Goal: the biaxial strain in the (001) plane at which EuGa4 (I4/mmm) has a mean nearest-neighbour distance of 2.7459 Å, within 0.0020 Å. Calculations with PBE in VASP. The settings are limited to 0, +1.5, +3 and +4.5 %.

Beginning at +4.5 %: 2.7517 Å.

Because stretching a crystal usually moves its atoms apart and the current value is too high, +1.5 % is tried next. It gives 2.7330 Å.

A straight line through the last two results points to about +3.6 %. +3 % is the nearest setting and gives 2.7455 Å.

This is within tolerance, and the search ends after three runs.